Goal: among 11 crystals that contain silicon, find one with a mean nearest-neighbour distance of 2.6154 Å, within 0.0300 Å. Mean nearest-neighbour distance is calculated one candidate at a time with r2SCAN in VASP 6.6.1. Known mean atomic mass for each candidate:

```
candidate           mean atomic mass (u)
Co2Si (P6_3/mmc)                   48.65
Si4Ge3Sn (P-43m)                   56.12
ZrSi3O8 (Cmmm)                     25.29
Si4Ge3Sn (Pmm2)                    56.12
Zr2Si3Sn2C3 (P3m1)                 54.02
TaMo2Si5Ge (Cm)                    65.10
ZrSiO4 (R-3m)                      30.55
Ta3Si5 (P4/mmm)                    85.41
Si3CN4 (Pm)                        19.04
TiTa2NbSi8 (Pmm2)                  60.61
Zn4SiSnO8 (I-4)                    38.31
```

Among crystals that contain silicon, earlier results link a higher mean atomic mass to a larger mean nearest-neighbour distance in most cases. The search uses this to pick the next candidate.

1. Run 1, TiTa2NbSi8: 2.5090 Å.
2. Result too low. Next candidate TaMo2Si5Ge, mean atomic mass 65.10 u, higher than before. Result 2.6188 Å.

Target met. This crystal ends the search after two runs.